**Which value of the strain along [001] under uniaxial stress brings Cd3HgSeS3 (Pm) to the wanted minimum direct gap**

To see where the minimum direct gap of Cd3HgSeS3 (Pm) comes to 0.334 eV within 0.006 eV, I varied the strain along [001] under uniaxial stress and calculated each case with PBEsol in GPAW. Any run I do has to be at one of -1.5, 0, +1.5 and +3 %, as no other settings are possible.

Starting at 0 %, I got a value of 0.377 eV.

That is too high, and from one run I couldn't tell which way to go, so I tried +1.5 % next. It gave 0.338 eV. That falls within the tolerance, so I did not need further runs. It took two runs in all.